Our goal is a lattice parameter c of 17.4612 Å for HfW2Mo3N6 (P-3m1), within 0.0050 Å, and the setting we can change is the pressure. We find it by running PET-OMat-S calculations in UPET. To answer this, we work with a short list of settings: 0, 2, 4, 6 and 8 GPa. No other settings can be used for the runs.

The search starts at 0 GPa, where the result is 17.5176 Å. At this point the result is too high. Here a basic fact helps us: pressure usually shortens the lattice parameters. Following it, we choose 4 GPa for the next run and obtain 17.4629 Å. This is within the tolerance, so we stop. In total the search needed two runs.